In this example we ask at which biaxial strain in the plane normal to [111] the volume per atom of LiF (rock salt) reaches 8.29 Å³, within 0.03 Å³. We answer the question with calculations using PBEsol in the unnamed code. In the present case, a calculation can be run at -2.5, -2.08, -0.42, 0, +0.83, +1.25 and +2.08 % only.

A first calculation is made at -2.5 %. The result is 7.73 Å³. Our result is too low, and we use what is known to decide the next step. As stretching a crystal usually gives it more volume, the appropriate setting is -2.08 %. With it we obtain 7.78 Å³. Assuming a straight line through the two most recent points, we expect the target at about +2.20 %. The run at +2.08 %, the nearest available setting, gives 8.31 Å³. The value agrees with the target of 8.29 Å³ within the tolerance, which concludes the search after three runs.